**Search of crystals of space group C2/m for a given Debye temperature**

This search looks for a crystal among 13 crystals of space group C2/m whose Debye temperature comes to 278.95 K, to within 30.00 K. Each is calculated in turn with PBEsol in the unnamed plane-wave code.

For each candidate, volume per atom is already known from earlier calculations:

```
candidate	volume per atom (Å³)
HgSn5Se6	25.70
Ba2SrCaLi4Bi4	29.25
Ti6C5	10.84
TaCu5	12.50
Ta2Br	18.57
Y2Sc2InN5	12.73
Al2GaInCu4O8	11.07
Sc4AlN5	10.62
SrCaO4	13.42
Nb2Mo3	16.09
Y3Sc2AlN6	12.39
Ba2Cu2O3	20.49
RuOs3P8	14.49
```

Earlier results for crystals of space group C2/m show that a larger volume per atom mostly comes with a lower Debye temperature. This guides the choice of candidate.

Sc4AlN5 is run first and gives 908.67 K. The result is above target, so HgSn5Se6, with a larger volume per atom of 25.70 Å³, is next. It gives 185.22 K. The result is below target, so Ba2Cu2O3, with a smaller volume per atom of 20.49 Å³, is next. It gives 226.79 K. Straight-line estimate for volume per atom: 13.95 Å³. Of the remaining crystals, SrCaO4 (13.42 Å³) comes closest. Result 416.48 K. Linear estimate: volume per atom near 18.55 Å³. Ta2Br, at 18.57 Å³, is nearest among those left and gives 266.45 K. This crystal meets the target within tolerance. The search stops here.